# Search over pressure for a chosen Fermi velocity of LiAl2Ni (Heusler)

The question is which pressure brings the Fermi velocity of LiAl2Ni (Heusler) to 9.36 ×10⁵ m/s, within 0.01 ×10⁵ m/s. Each run uses PBE in VASP. Available settings for runs: 0, 2, 4 and 8 GPa, and none in between.

Starting at 0 GPa gives 9.32 ×10⁵ m/s. The first run used the extreme setting and gave a value that is too low, so only settings on one side remain. The next is 2 GPa, which gives 9.36 ×10⁵ m/s. The result lies within tolerance, and the search is complete after two runs.